At which biaxial strain in the (001) plane does AlCoRuSn (P4mm) reach a Fermi velocity of 3.77 ×10⁵ m/s, within 0.04 ×10⁵ m/s? This is determined by calculations with PBE in Quantum ESPRESSO 7.5. The permitted settings are -2, -1, 0, +1 and +2 %. No other values can be requested.

The first run, at 0 %, gives 4.07 ×10⁵ m/s. Too high. To find the direction, the next run is made at -1 %, giving 3.86 ×10⁵ m/s. Right direction, insufficient step. Next run at -2 %: 3.64 ×10⁵ m/s. No setting reaches the target. -2 % and -1 % are neighbouring settings whose results bracket 3.77 ×10⁵ m/s, but neither lies within the tolerance. The closest is -1 %, with 3.86 ×10⁵ m/s. Linear interpolation between the two results reaches 3.77 ×10⁵ m/s at about -1.4 %.